# Volume per atom among crystals of four elements

Target: volume per atom of 9.66 Å³, tolerance 0.30 Å³, among 14 crystals of four elements. Volume per atom is computed per candidate, using LDA in VASP.

Mean atomic mass, already available, per candidate:

| candidate | mean atomic mass (u) |
|---|---|
| ZrCo6Si2Ge4 (P-6m2) | 61 |
| Sr2NbGaO6 (P4/mmm) | 43 |
| AlGaIn6N8 (P3m1) | 56 |
| HfTiPt2O6 (R3) | 71 |
| Hf2TeSO2 (P2_1) | 91 |
| Al2GaInO6 (R3) | 33 |
| SnPbSeS (P4/mmm) | 109 |
| Na4HgRh2Si (R3m) | 66 |
| MgVPO6 (Cm) | 22 |
| GaInAsN (R3m) | 68 |
| Si4GeCN8 (R3m) | 22 |
| Zr2Hf4C3N3 (C2/m) | 81 |
| NbVIn2O8 (P2) | 42 |
| Ti2NbCN2 (I4/mmm) | 38 |

Among crystals of four elements, earlier results link a higher mean atomic mass to a larger volume per atom in most cases. The search uses this to pick the next candidate.

1. The first crystal calculated is HfTiPt2O6, with a volume per atom of 11.37 Å³.
2. The result is above target, so ZrCo6Si2Ge4, with a lower mean atomic mass of 61 u, is next. It gives 12.14 Å³.
3. The result for ZrCo6Si2Ge4 moved away from the target, against the rule of thumb. Mean atomic mass is not all that counts. Result too high. Next candidate Sr2NbGaO6, mean atomic mass 43 u, lower than before. Result 12.07 Å³.
4. This is too high, so a crystal with a lower mean atomic mass comes next: Al2GaInO6, whose mean atomic mass is 33 u. It gives 9.47 Å³.

That matches the target of 9.66 Å³, so this crystal is the answer. Search closed after four runs.